Using MACE-MPA-0+D3(BJ) in MACE, the estimated Vickers hardness is calculated for candidates from 14 crystals of space group Cm that contain phosphorus in turn until one lies within 0.10 GPa of 4.08 GPa.

Earlier calculations provide the mean nearest-neighbour distance of all candidates. They are collected in the table below.

```
candidate	mean nearest-neighbour distance (Å)
Al3In3Sb2As2P2	2.487
In6SbAs2P3	2.591
Ga6SbAs2P3	2.396
Al6Sb5P	2.526
Al6SbAs2P3	2.392
In6SbAs4P	2.618
Al8AsP7	2.359
Ga5AsP4	2.367
Al3Ga2InAs5P	2.428
Al4Ga4PN7	1.931
Ga6AsP5	2.363
Al3In3SbAs2P3	2.446
Ga3In3AsP5	2.419
Ga2In4Sb3P3	2.532
```

The candidates are crystals of space group Cm that contain phosphorus. For such crystals of space group Cm that contain phosphorus, earlier results link a larger mean nearest-neighbour distance with a lower estimated Vickers hardness in most cases. The choice relies on this link.

The first calculation, for In6SbAs2P3, yields an estimated Vickers hardness of 3.46 GPa. Since the value is below the target, a crystal with a smaller mean nearest-neighbour distance is chosen next. This is Ga2In4Sb3P3 (2.532 Å), which gives 3.52 GPa. Fitting a straight line to the last two points gives a target mean nearest-neighbour distance near 1.981 Å. Al4Ga4PN7, with 1.931 Å, is the nearest candidate left and gives 12.18 GPa. Joining the two most recent results by a straight line indicates a mean nearest-neighbour distance of about 2.493 Å. Among those left, Al3In3Sb2As2P2 (2.487 Å) lies nearest and gives 4.00 GPa. The value falls inside the tolerance. This is the crystal the search was for.